Using the biaxial strain in the (0001) plane to reach a given transverse speed of sound for SiGe (P-6m2)

The task is to find the biaxial strain in the (0001) plane at which SiGe (P-6m2) has a transverse speed of sound of 3.74 km/s, within 0.01 km/s. The calculations are carried out with PBEsol in Quantum ESPRESSO. Calculations are possible at 0, +1.2, +2.4 and +3.6 %, but not at any setting in between.

The first calculation is made at 0 % and gives 3.78 km/s. At the extreme setting the value is too high. With no setting further out to try, the search has to continue on the opposite side, and +2.4 % is the next candidate. Its result is 3.74 km/s. As this falls within the tolerance, we stop the search, having made two runs in total.